Ni2Mo (Immm): biaxial strain in the (001) plane for a specified volume per atom

This search finds the biaxial strain in the (001) plane for which Ni2Mo (Immm) reaches a volume per atom of 11.883 Å³, with a tolerance of 0.020 Å³. Runs use PET-MAD-S 1.6 in UPET. Runs are possible only at -1, 0, +1 and +2 %.

At 0 %, the result is 12.046 Å³.

Stretching a crystal usually gives it more volume. As the value is too high, −1 % is the next setting to try. It gives 11.885 Å³. This is close enough to 11.883 Å³. The search is complete.